The target was a bulk modulus of 182.3 GPa, within 5.0 GPa, among 10 crystals of space group F-43m. Calculations used PBE in SIESTA 5.4.2, one candidate at a time. The formation energy of each candidate was known from earlier calculations and is listed below.

```json
[
  {"candidate": "CaLiAlAg", "formation energy (eV/atom)": -0.20},
  {"candidate": "NiCu2Sn", "formation energy (eV/atom)": -0.01},
  {"candidate": "MgZnAl4Se8", "formation energy (eV/atom)": -0.92},
  {"candidate": "MgZnRh4O8", "formation energy (eV/atom)": -1.13},
  {"candidate": "NaLiSiH6", "formation energy (eV/atom)": -0.14},
  {"candidate": "Li2ZnAl", "formation energy (eV/atom)": -0.23},
  {"candidate": "NaGaCd2", "formation energy (eV/atom)": -0.09},
  {"candidate": "NaIn5S8", "formation energy (eV/atom)": -0.70},
  {"candidate": "HfZn4SnO8", "formation energy (eV/atom)": -1.84},
  {"candidate": "MgZnAl4O8", "formation energy (eV/atom)": -2.82}
]
```

The search drew on earlier results for crystals of space group F-43m, in which a higher formation energy mostly coincided with a lower bulk modulus.

Candidate 1, MgZnAl4Se8, gave a bulk modulus of 62.1 GPa. The result lay below the target. The next candidate, MgZnAl4O8, had a lower formation energy (-2.82 eV/atom) and gave 180.6 GPa. The match was found here, after two runs.